Question: which of 8 crystals that contain indium reaches a longitudinal speed of sound of 3.221 km/s, within 0.060 km/s? I compute candidates one by one using PBEsol in GPAW. I start from the volumes per atom of the candidates, which earlier calculations provide:

| candidate | structure | volume per atom (Å³) |
|---|---|---|
| Lu3InP | Pm-3m | 25.467 |
| K2AlInTe4 | I-42m | 32.113 |
| Ca2LiIn | Heusler | 27.690 |
| Al2In2BiP3 | Amm2 | 25.333 |
| LiInS2 | P3m1 | 22.479 |
| ScInN2 | P4/mmm | 11.880 |
| LiInSe2 | P3m1 | 25.717 |
| Cs2AlInCl6 | Fm-3m | 29.664 |

Guide for the choice: in earlier results for crystals that contain indium, crystals with a larger volume per atom have mostly had a lower longitudinal speed of sound.

The first candidate is K2AlInTe4, and its longitudinal speed of sound comes out as 2.799 km/s.

The result is below the target. Next is Cs2AlInCl6, whose volume per atom is smaller at 29.664 Å³. It gives 3.200 km/s.

That puts it within the tolerance of the target, so this is the crystal sought, found after two runs.